Here we search for the strain along [1-100] under uniaxial stress at which the minimum direct gap of La2SO2 (P-3m1) equals 3.375 eV to within 0.007 eV, using MS2 in VASP 6.6.1. The geometries come from an earlier relaxation with r2SCAN. The workflow supports runs at -3, -2, -1 and 0 % and at no other settings.

Our first run is at 0 % and gives 3.510 eV. A first run at the outermost setting gave a value that was too high. The only way to go from there is toward the other end, so we tried -2 % next and got 3.422 eV. A straight line through the last two runs reaches the target at about -3.1 %. The nearest available setting is -3 %, which gives 3.377 eV. That is inside the tolerance for a target of 3.375 eV, so we stop after three runs.